The question is at which biaxial strain in the (001) plane the in-plane stress of Cu2HgSnSe4 (I-4) comes to 0.476 GPa to within 0.090 GPa. It is answered by calculations with SevenNet-l3i5 in SevenNet. The protocol allows calculations at -2, -1, +1 and +2 % and at no intermediate or further settings.

At -1 % the first result is -0.484 GPa. The current result is too low. It is known that more stretching needs more tensile stress, so the search moves to +2 %, where the value is 0.897 GPa. On a linear estimate the target lies at about +1.1 %. Of the settings available, +1 % is nearest. It gives 0.463 GPa. At +1 %, with 0.463 GPa, the target is met. The search took three runs.